This search runs through 14 crystals of four elements, one calculation at a time, until one has a formation energy of -1.5400 eV/atom, within 0.1000 eV/atom. All calculations use MACE-MPA-0 in MACE 0.3.16. Previous calculations have established the volume per atom of every candidate. These values are collected in the following table.

```
candidate	structure	volume per atom (Å³)
Al8In2As5P5	Cm	23.0
SrMgTi2O6	Fm-3m	11.8
BaIn2SbP	P6_3mc	33.0
BaSrSn2Se6	Imm2	29.7
SrEuTi2O6	P4/mmm	12.3
ZnIn2GeO6	I4/m	11.5
In3BP2N2	P-4m2	17.0
Mg2CdAsP	Pmm2	21.0
InCuAgPd3	P3m1	16.1
La2HfTe2N2	P-6m2	23.3
Ga4SbAs2P	Cm	24.3
Al4As2PN	Cm	18.8
Na2CdGeO4	Pmm2	12.0
MgCdC2O6	R-3	10.7
```

Among crystals of four elements, a larger volume per atom has mostly gone together with a higher formation energy in earlier results, and the search makes use of this.

We start with Ga4SbAs2P. Its formation energy is -0.2946 eV/atom. Too high, so we move to a smaller volume per atom. The choice is InCuAgPd3, whose volume per atom is 16.1 Å³, and its result is -0.2797 eV/atom. The result for InCuAgPd3 moved away from the target, against the rule of thumb, so the volume per atom is not all that counts. The search goes on. To bring the value down toward the target, we take ZnIn2GeO6, with a smaller volume per atom of 11.5 Å³. Its result is -1.4635 eV/atom. The value now falls within the accepted range around the target, so this is the crystal the search was after.